## SiO2 (I-42d): setting the minimum optical phonon frequency by changing the strain along [110] under uniaxial stress

The target is a minimum optical phonon frequency of 117.11 cm⁻¹ for SiO2 (I-42d), with a tolerance of 1.00 cm⁻¹. The strain along [110] under uniaxial stress is varied, and each setting is calculated with PBEsol in the unnamed code. Only the values 0, +1, +2 and +3 % can be sampled in the calculations.

The search begins at +1 %, which gives 124.58 cm⁻¹.

The value is too high. A second run, at +2 %, is needed to see which way to go. It gives 117.64 cm⁻¹.

The value is within the tolerance. No further runs are needed. The search took two runs.